Pressure as a control on the volume per atom of NaCl3 (Pm-3n)

The task: find the pressure at which NaCl3 (Pm-3n) has a volume per atom of 17.0 Å³, within 0.2 Å³. We calculate with PBEsol in the unnamed code. The answer has to come from a fixed set of settings, because runs are possible only at -2, -1, 0, 0.3, 0.7, 1.5, 3, 5, 7.5 and 10 GPa.

Our first setting is −2 GPa. It gives 20.9 Å³.

So far the result is too high. We know that pressure lowers the volume per atom. This points us to 0 GPa, and the run there gives 19.6 Å³.

The direction is right and the step too short, so we continue to 0.7 GPa and obtain 19.3 Å³.

A straight line through the last two runs reaches the target at about 6.07 GPa. The nearest available setting is 5 GPa, which gives 17.7 Å³.

If we draw a straight line through the last two results, it hits the target near 6.88 GPa. At 7.5 GPa, the nearest setting, we obtain 17.0 Å³.

This result meets the target within the tolerance, and the search ends.